Volume per atom of KNbO3 (P4mm) and the strain along [100] under uniaxial stress required for a given value

At what strain along [100] under uniaxial stress does the volume per atom of KNbO3 (P4mm) reach 12.879 Å³, within 0.010 Å³? Calculations with PBEsol in VASP are used to answer this. The available runs are limited to the settings 0, +0.8, +1.6 and +2.4 %.

Starting at 0 %, one obtains 12.802 Å³. The search has so far produced a value that is too low. Because stretching a crystal usually gives it more volume, it proceeds to +0.8 %, where the result is 12.847 Å³.

A straight line through the last two runs reaches the target at about +1.37 %. The nearest available setting, +1.6 %, gives 12.903 Å³. The search ends without a setting within the tolerance. Neighbouring settings +0.8 % and +1.6 % give results on either side of 12.879 Å³. Of these, +1.6 % is closer, with 12.903 Å³. Interpolating linearly places the target at about +1.26 %.

The following table gives every run, in the sequence in which it was performed.

```
strain (%)  volume per atom (Å³)
0                         12.802
0.8                       12.847
1.6                       12.903
```